The task: find the uniaxial strain along z at which InAs (zinc blende) has a shortest interatomic distance of 2.641 Å, within 0.001 Å. We use r2SCAN in the unnamed code for each run. Pick from -3, -2.5, -2, -1.5, -1, -0.5 and 0 %. Those are the only settings we can run.

The first run, at 0 %, gives 2.646 Å. With the value too high, we look to what we know: stretching a crystal usually moves its atoms apart. This points to -0.5 %, which gives 2.641 Å. This is close enough to the target of 2.641 Å, and we stop after two runs.